**Which of the films with (110) faces has the ionisation energy we want**

Here's the question. We have 10 films with (110) faces. Which one has an ionisation energy of 5.568 eV, within 0.100 eV? We calculate the ionisation energy with HSE06@PBE in GPAW 26.7.0, one candidate at a time. The structures weren't relaxed with the same method. That was done beforehand with PBEsol.

Earlier calculations gave the band gap for every candidate. The table lists them.

| candidate | crystal structure | film | band gap (eV) |
|---|---|---|---|
| Ga5As2P3(110) | – | 10 Å, As at the surface | 1.41 |
| NbBO4(110) | I4_1/amd | 8.8 Å | 4.78 |
| ZnSe(110) | zinc blende | 12.0 Å | 2.74 |
| KNaSe(110) | half-Heusler | 10.3 Å | 2.73 |
| SnS(110) | Pnma | 3.8 Å | 1.51 |
| CsF(110) | rock salt | 6.3 Å | 5.90 |
| HfO2(110) | I4_1/amd | 5.6 Å | 5.51 |
| Rb2IBr(110) | P4/mmm | 7.1 Å | 5.07 |
| AlN(110) | zinc blende | 18.6 Å | 4.09 |
| C(110) | diamond | 6.3 Å, H-capped | 3.02 |

Here is a useful trend. Among films with (110) faces, when the band gap is larger, the ionisation energy is mostly higher too. Earlier results show this. We follow it. For Rb2IBr(110), the ionisation energy is 6.468 eV. That's our starting point. Above target. Next is AlN(110), whose band gap is smaller, at 4.09 eV. We get 6.627 eV. With AlN(110) we drifted away from the target. So there's more to it than the band gap. Let's continue. Since the result exceeds the target, ZnSe(110) follows, with a smaller band gap of 2.74 eV, and yields 6.345 eV. The value is too high, so we move to a smaller band gap. We take SnS(110) (1.51 eV) and get 5.522 eV. Good. This is the crystal we wanted.